We want to find, among 13 crystals of space group Cc, one whose minimum direct gap is 0.8 eV to within 0.1 eV. Each candidate is calculated in turn with PBE in VASP.

For each candidate, the formation energy is known from earlier work, and the table below summarises it.

| candidate | formation energy (eV/atom) |
|---|---|
| ZrSiN2O | -1.81 |
| AsPO5 | -1.45 |
| TiSiN2O | -1.71 |
| InP3O9 | -2.08 |
| HfSiN2O | -1.86 |
| Au2SiS3 | -0.33 |
| NbSbO5 | -2.00 |
| GaIn2P3 | -0.28 |
| ScInTe3 | -0.69 |
| Si5GeN8 | -0.92 |
| MgAgAsS3 | -0.53 |
| Mg2VAlO6 | -2.68 |
| In2PbO4 | -1.31 |

Since earlier results for crystals of space group Cc show that those with a higher formation energy mostly have a smaller minimum direct gap, we let the formation energy guide which candidate comes next. A first calculation for Au2SiS3 gives a minimum direct gap of 1.5 eV. That is too high, so a crystal with a higher formation energy is next: GaIn2P3, whose formation energy is -0.28 eV/atom. It gives 0.8 eV. Since the result agrees with the target value, 0.8 eV, within the tolerance, this is the crystal we wanted.